# Finding a target minimum direct gap among crystals that contain silicon

Task: which of 14 crystals that contain silicon has a minimum direct gap of 3.58 eV, within 0.20 eV? We calculate the minimum direct gap with AM05 in VASP, one candidate at a time.

We already know the mean nearest-neighbour distance of every candidate from earlier calculations:

| candidate | mean nearest-neighbour distance (Å) |
|---|---|
| TiSiGe2O8 (Cmmm) | 1.845 |
| SiO2 (Pa-3) | 1.819 |
| Si3GeO8 (C2) | 1.634 |
| Si5Ge (Pmma) | 2.359 |
| SrSiO3 (cubic perovskite) | 1.981 |
| SiC (wurtzite) | 1.883 |
| Si5Ge3 (Pmm2) | 2.384 |
| SiGe (Pmc2_1) | 2.384 |
| SiO2 (P6_222) | 1.618 |
| TiSiC2 (R3m) | 1.927 |
| Hf2TiSiO8 (I-4m2) | 1.779 |
| TiSiC2 (P6_3mc) | 1.912 |
| MgSiAs2 (I-42d) | 2.427 |
| SiO2 (fluorite) | 1.968 |

This rule holds for crystals that contain silicon in earlier results: if the mean nearest-neighbour distance is larger, the minimum direct gap is mostly smaller. It guides the search.

The search begins with TiSiGe2O8, which gives 1.72 eV.

This is too low. So we pick a crystal with a smaller mean nearest-neighbour distance: SiO2 (P6_222), with 1.618 Å. It gives 5.90 eV.

From the last two points, a straight line suggests a mean nearest-neighbour distance near 1.744 Å. We take Hf2TiSiO8, which has 1.779 Å. The result is 3.76 eV.

This value is close enough to 3.58 eV. We have found our crystal.